The search looks among 11 crystals with the zinc-blende structure for one with a band gap of 0.5 eV, within 0.1 eV. Each candidate is calculated in turn with PBEsol in Elk. The calculations used structures relaxed beforehand with HSE06. For all candidates, the mean atomic mass is known in advance. The values are as follows.

```json
[
  {"candidate": "SiC", "mean atomic mass (u)": 20},
  {"candidate": "ZnTe", "mean atomic mass (u)": 96},
  {"candidate": "BN", "mean atomic mass (u)": 12},
  {"candidate": "BAs", "mean atomic mass (u)": 43},
  {"candidate": "InP", "mean atomic mass (u)": 73},
  {"candidate": "MgSe", "mean atomic mass (u)": 52},
  {"candidate": "GaN", "mean atomic mass (u)": 42},
  {"candidate": "CdTe", "mean atomic mass (u)": 120},
  {"candidate": "BP", "mean atomic mass (u)": 21},
  {"candidate": "BeTe", "mean atomic mass (u)": 68},
  {"candidate": "GeC", "mean atomic mass (u)": 42}
]
```

In crystals with the zinc-blende structure, the mean atomic mass and the band gap mostly move in opposite directions, as earlier results show. Those with a higher mean atomic mass thus tend to have a smaller band gap. This guided the search.

The first calculation, for ZnTe, gives 1.1 eV. This exceeds the target. CdTe is chosen next, since its mean atomic mass of 120 u is higher. The result is 0.5 eV. This is the crystal that was looked for. No further crystals were checked.